Minimum direct gap of crystals of space group Fdd2: locating a target value

Task: find, among 13 crystals of space group Fdd2, a crystal whose minimum direct gap is 3.42 eV (tolerance 0.20 eV). Method: r2SCAN, program: GPAW 26.7.0, one candidate per run. The candidates, with their known mean atomic mass:

| candidate | mean atomic mass (u) |
|---|---|
| Ba3P4 | 77 |
| P2O5 | 20 |
| Au2S3 | 98 |
| ZrP2S6 | 38 |
| Au2O3 | 88 |
| NaBiTe2 | 122 |
| Cs2Se | 115 |
| Ca3P4 | 35 |
| Sr3P4 | 55 |
| In2O3 | 56 |
| Sr3As4 | 80 |
| BaTeF6 | 47 |
| As2O3 | 40 |

The choice is guided by earlier results for crystals of space group Fdd2: in these, a higher mean atomic mass mostly comes with a smaller minimum direct gap.

For Ba3P4, the first candidate, the calculated minimum direct gap is 0.68 eV.

Too low, so a lower mean atomic mass is chosen: Ca3P4, at 35 u. Result: 1.31 eV.

Since the value is below the target, we move to a lower mean atomic mass and take P2O5, whose mean atomic mass is 20 u. The result is 6.59 eV.

After three runs, the search stops here. The rule and the results so far place the mean atomic mass of the wanted crystal between 20 u and 35 u. No untried candidate has a mean atomic mass in that range. The closest value came from Ca3P4, with 1.31 eV.